Here's the question. At what pressure does the volume per atom of SnPbBi2O6 (R32) reach 16.0 Å³, within 0.1 Å³? We answer it with PET-OMAD-S calculations in UPET. Runs are possible at 0, 2.5, 5 and 7.5 GPa. That's the full list.

The first run is at 0 GPa, and it gives 16.6 Å³.

Right now we are too high. Here is the physics: pressure lowers the volume per atom. That points to 2.5 GPa. The result is 16.0 Å³.

That does it. The value at 2.5 GPa is 16.0 Å³, within range of 16.0 Å³.